### Finding the biaxial strain in the (100) plane at which Cs2CdSnI6 (P4/m) reaches a target band gap

To find the biaxial strain in the (100) plane at which the band gap of Cs2CdSnI6 (P4/m) is 0.81 eV, within 0.01 eV, I ran a series of calculations with PBE in VASP. The settings open to us are -0.75, 0, +0.75 and +1.5 %, and no other values can be run.

The first setting was 0 %, with a result of 0.72 eV. This was below the target, but with only one run I could not tell which direction to take, so I tried +0.75 % next and got 0.76 eV. The last two runs, joined by a straight line, point to about +1.69 %. I ran the nearest setting available, +1.5 %, which came out at 0.81 eV. Since this lies within the tolerance, the search was complete after three runs.